Calculations with LDA, performed in GPAW 26.7.0, are used to determine the thickness of a film with (11-20) faces at which MgZnSe2 (P3m1) attains a band gap of 2.17 eV, to within 0.04 eV. The structures used here are those obtained from a previous relaxation with PBEsol. The set of settings at which calculations were possible is limited to 4.1, 6.1, 8.2 and 10.2 Å.

At 6.1 Å, the initial run yields 2.40 eV.
As the value is too high and the direction of change is not yet known, a further calculation is performed at 10.2 Å. It gives 2.16 eV.
The target is thus reached within the tolerance, and the search ends here.